At which strain along [11-20] under uniaxial stress does the volume per atom of CdSnP2 (P3m1) reach 26.72 Å³, within 0.01 Å³? This section answers the question with PBE calculations in SIESTA 5.4.2. The set of allowed settings is limited to 0, +0.5, +1 and +1.5 %.

We start at 0 %. This gives 26.60 Å³. To correct a value that is too low, we use the fact that stretching a crystal usually gives it more volume. This leads to +0.5 %, and the run gives 26.64 Å³. A straight line through the last two runs reaches the target at about +1.50 %. The nearest available setting is +1.5 %, which gives 26.72 Å³. With this result close enough to 26.72 Å³, the search ends after three runs.